One by one, 12 crystals of space group Fm-3m that contain titanium can be calculated with PBE in VASP 6.6.1. The question is which of them has a longitudinal speed of sound of 5.9 km/s, within 0.1 km/s. Earlier calculations give the mean nearest-neighbour distance of each candidate, as listed below.

```
candidate  mean nearest-neighbour distance (Å)
Sr2TiSnO6                               2.1512
Mg7Ti                                   3.1404
Ba2HfTiO6                               2.1940
KLaTi2O6                                2.1299
HfTiPb2O6                               2.1631
SrTi2SnO6                               2.1355
Sr2HfTiO6                               2.1574
BaSrTi2O6                               2.1599
Ba2TiTaO6                               2.2043
Ba2TiPbO6                               2.2034
Ba2TiSnO6                               2.1936
SrTi2PbO6                               2.1416
```

Among crystals of space group Fm-3m that contain titanium, a larger mean nearest-neighbour distance has mostly gone with a lower longitudinal speed of sound in earlier results, and the search uses this to pick candidates. Calculated first, Sr2HfTiO6 yields a longitudinal speed of sound of 6.9 km/s. The result is too high. Aiming lower, we pick a candidate with a larger mean nearest-neighbour distance, namely Ba2TiTaO6 with 2.2043 Å, and obtain 6.3 km/s. That is too high, so the next candidate should have a larger mean nearest-neighbour distance: Mg7Ti, at 3.1404 Å. It gives 5.9 km/s. The value lies within the tolerance, which makes this crystal the answer to the search.